## Search over pressure for a target lattice parameter c of ReMoSe4 (P-6m2)

Goal: a lattice parameter c of 12.3709 Å (tolerance 0.0200 Å) for ReMoSe4 (P-6m2), by adjusting the pressure. Method: PBE+D3(BJ) in VASP. In this setup, runs are possible only at 0, 1.5, 3, 4.5 and 6 GPa.

The first run, at 0 GPa, gave 12.6400 Å. The value so far is too high. Since pressure usually shortens the lattice parameters, I moved to 3 GPa, which gave 12.3605 Å.

The result lies within the tolerance of the target, so no further runs are needed. Interpolating between the runs, exactly 12.3709 Å would be reached at about 2.89 GPa.